Goal: the strain along [0001] under uniaxial stress at which the density of HfN (NiAs type) reaches 13.81 g/cm³, within 0.01 g/cm³. Calculations use PET-MAD-S 1.6 in UPET 0.3.1. The choice is limited to -1.6, -0.8, 0, +0.8 and +1.6 %. Runs at other settings are not possible.

Starting point: 0 %. Result: 13.89 g/cm³.

The result is too high. From physics, stretching a crystal usually lowers its density. That points to +0.8 % as the next setting. +0.8 % gives 13.81 g/cm³. The target was 13.81 g/cm³. This result is within the tolerance. No further runs are needed.